We search 12 crystals of space group P-31m that contain oxygen for one with a bulk modulus of 131.12 GPa, within 5.00 GPa. Each candidate is calculated separately with PBEsol in the unnamed code.

We already have the formation energy of every candidate from earlier calculations. The table shows them.

| candidate | formation energy (eV/atom) |
|---|---|
| SrBi2O6 | -1.43 |
| CaRu2O6 | -1.50 |
| ThZr2O6 | -3.53 |
| CaCo2O6 | -1.35 |
| ZrGe2O6 | -2.31 |
| SrSb2O6 | -1.95 |
| Li3AlGa2O6 | -2.22 |
| Sc6O | -0.87 |
| Ti6NO2 | -1.78 |
| Y6O | -0.83 |
| Mn2ZnO6 | -1.45 |
| ThSn2O6 | -2.40 |

Earlier results for crystals of space group P-31m that contain oxygen show that a higher formation energy mostly goes with a lower bulk modulus. This guides the choice.

First candidate: CaRu2O6, with 103.85 GPa.

Too low. Next is SrSb2O6, whose formation energy is lower, at -1.95 eV/atom. The result is 96.96 GPa.

SrSb2O6 goes the wrong way, against the rule of thumb. The formation energy alone does not decide the result. Since the result is too low, the next candidate has a lower formation energy: ThSn2O6, at -2.40 eV/atom, giving 166.63 GPa.

From the last two results, a straight line gives about -2.17 eV/atom for the formation energy. We take Li3AlGa2O6 (-2.22 eV/atom) and get 131.27 GPa.

That matches 131.12 GPa. The search ends after four runs.